## Finding a suitable density of states near the Fermi level among films that contain silicon

One by one, 10 films that contain silicon are calculated with PBEsol in VASP, with the goal of finding a density of states near the Fermi level of 0.286 states/eV per atom within 0.030 states/eV per atom.

The mean nearest-neighbour distance of every candidate is already known from earlier calculations and is collected below.

```
candidate,crystal structure,film,mean nearest-neighbour distance (Å)
MgScPtSi(10-10),P6_3mc,3.7 Å,2.4525
TiSiGe(100),C2/m,20.6 Å,2.5249
Pt2SiGe(010),–,"12 Å, Ge at the surface",2.4082
Ti2Ni2SiGe(010),P2_1/m,3.7 Å,2.3455
HfTa2Si6(001),C222,13.3 Å,2.5777
LaYSi(100),I4/mmm,8.9 Å,2.9798
CoPtSi2(001),P2_1,14.1 Å,2.3421
Si4SnC(100),Imm2,7.1 Å,2.1520
NiPdSiGe(100),Pmn2_1,5.2 Å,2.3076
NbWSi2As2(100),–,"8 Å, As at the surface",2.6291
```

Among films that contain silicon, a larger mean nearest-neighbour distance has mostly gone together with a higher density of states near the Fermi level in earlier results, and the search makes use of this.

For HfTa2Si6(001), the first candidate, the calculated density of states near the Fermi level is 0.441 states/eV per atom. Being above the target, this result leads us to TiSiGe(100), which has a smaller mean nearest-neighbour distance of 2.5249 Å. The calculation returns 0.342 states/eV per atom. Drawing a straight line through the two most recent results, the target corresponds to a mean nearest-neighbour distance of roughly 2.4950 Å. Of the candidates left, MgScPtSi(10-10) (2.4525 Å) is nearest, and its result is 1.085 states/eV per atom. Against the guiding tendency, MgScPtSi(10-10) ends up further from the target, a reminder that the mean nearest-neighbour distance is not all that counts. We carry on. Since the value is too high, we move to a crystal with a smaller mean nearest-neighbour distance, namely Si4SnC(100) at 2.1520 Å. Its result is 0.294 states/eV per atom. The search thus ends with this crystal, which matches the target of 0.286 states/eV per atom within the tolerance. In total it took four runs.